# Density of ZnCo2S4 (spinel) as a function of biaxial strain in the (110) plane

We asked at which biaxial strain in the (110) plane the density of ZnCo2S4 (spinel) reaches 4.80 g/cm³, to within 0.01 g/cm³, and answered this with PET-OMAD-S calculations in UPET 0.3.1. The setting can take only the values -1.2, 0, +1.2 and +2.4 %, and no other values were available for the calculations.

The first run, at 0 %, gives 4.87 g/cm³. At this point the value is too high. It is known that stretching a crystal usually lowers its density. Following this, we chose +1.2 %, which gives 4.80 g/cm³. This is within the tolerance, so the search is complete.